Which of 15 crystals of space group Cmcm has a band gap of 1.827 eV, within 0.100 eV? The band gap is calculated for one candidate at a time. The calculations use HSE06 in VASP 6.6.1. The table lists the mean atomic mass of each candidate. These values are already known.

| candidate | mean atomic mass (u) |
|---|---|
| BaZnO2 | 59 |
| MgSnO3 | 38 |
| MgGeO3 | 29 |
| NiMoO4 | 36 |
| CsPbI3 | 144 |
| InBr | 97 |
| InI | 121 |
| NaBF4 | 18 |
| CsSnI3 | 126 |
| InCl | 75 |
| SrO2 | 40 |
| SrZnO2 | 46 |
| CsCaI3 | 111 |
| YBiSeO2 | 82 |
| Ag2Te | 114 |

Among crystals of space group Cmcm, a higher mean atomic mass mostly goes with a smaller band gap. Earlier results show this. We use it to pick the next candidate. The search begins with BaZnO2. The band gap is 3.866 eV. Too high. The next candidate needs a higher mean atomic mass. That is InBr, at 97 u. Its result is 1.759 eV. The result for InBr is 1.759 eV. That is within the tolerance. The search ends after two runs.